Among 8 crystals that contain lead, find one with a band gap of 0.474 eV to within 0.070 eV. Each candidate needs its own revPBE calculation in Quantum ESPRESSO 7.5. The calculations used structures already relaxed with a different method, r2SCAN.

The mean atomic mass of each candidate is known in advance. Here it is.

| candidate | mean atomic mass (u) |
|---|---|
| Ag2PbO2 (C2/c) | 90.99 |
| Zn3Pb3TeS5 (P3m1) | 92.14 |
| PbSe (rock salt) | 143.09 |
| Na2PbO2 (C2/c) | 57.04 |
| Cu2PbO2 (C2/c) | 73.26 |
| Pb6SeS5 (C2/m) | 123.54 |
| CdPbTe2 (I4/mcm) | 143.70 |
| Li2PbO2 (C2/c) | 50.62 |

Earlier results for crystals that contain lead show a pattern. Those with a higher mean atomic mass mostly have a smaller band gap. This guides our choice.

Start with Li2PbO2. The calculated band gap is 2.502 eV. Too high. The next candidate should have a higher mean atomic mass. We take CdPbTe2 (143.70 u), which gives 0.254 eV. The last two results, joined by a straight line, point to a mean atomic mass of roughly 134.59 u. Next: PbSe (143.09 u), result 0.440 eV. The search ends here. This crystal is the one.